The aim here is to find the share of W replaced by Au for which W (bcc) has a mean nearest-neighbour distance of 2.833 Å, within 0.004 Å, using TPSS calculations in VASP 6.6.1. Runs are limited to 0, 25, 50, 75 and 100 %, and no intermediate settings are available.

A first calculation is made at 50 % and gives 2.785 Å. The value falls short of the target. Since one run alone does not indicate the direction, we try 25 % next and obtain 2.771 Å. Since the last step moved away from the target, the next setting is 75 %, in the opposite direction. The result is 2.804 Å. Moving further in the same direction, to 100 %, is the next step, since the last one was right but insufficient. It gives 2.834 Å. The target value is thus reached within the tolerance, and the search ends at this point.